The maximum gap near the Fermi level of bismuth-doped crystals and the search for a target value

Goal: a maximum gap near the Fermi level of 0.79 eV ± 0.03 eV among 9 bismuth-doped crystals. Candidates are calculated one by one (r2SCAN+D3(BJ), GPAW). Known distances to the site's neighbours of the candidates, from earlier calculations:

| candidate | crystal structure | defect | mean distance to neighbours (Å) |
|---|---|---|---|
| Zn5TeSe4 | R3m | Bi-doped, cell of 30 atoms | 2.896 |
| Si2Ge3SnN8 | Imm2 | Bi-doped, cell of 28 atoms | 2.229 |
| Ga3Se2S | P3m1 | Bi-doped, cell of 36 atoms | 2.639 |
| GaTlTeSe | R3m | Bi-doped, cell of 28 atoms | 2.692 |
| In2TeSe | R3m | Bi-doped, cell of 28 atoms | 2.870 |
| Ga3InSe4 | P3m1 | Bi-doped, cell of 32 atoms | 2.687 |
| SnSe2 | CdI2 type | Bi-doped, cell of 27 atoms | 2.842 |
| GaInTeSe | R3m | Bi-doped, cell of 28 atoms | 2.682 |
| TiSnSeS3 | P3m1 | Bi-doped, cell of 24 atoms | 2.975 |

For bismuth-doped crystals, earlier results link a larger distance to the site's neighbours mostly to a smaller maximum gap near the Fermi level. The next candidate is picked accordingly. The first run, for Bi-doped GaTlTeSe, gives 0.29 eV. Below the target, so a smaller distance to the site's neighbours is needed: Bi-doped Si2Ge3SnN8, at 2.229 Å, gives 1.00 eV. Above the target, so a larger distance to the site's neighbours is needed: Bi-doped Ga3Se2S, at 2.639 Å, gives 1.14 eV. Bi-doped Ga3Se2S contradicts the rule of thumb, moving away from the target. The distance to the site's neighbours is not all that counts, and the search goes on. To come down, the search turns to a larger distance to the site's neighbours: Bi-doped Ga3InSe4 (distance to the site's neighbours 2.687 Å) yields 0.81 eV. So this crystal is the one sought.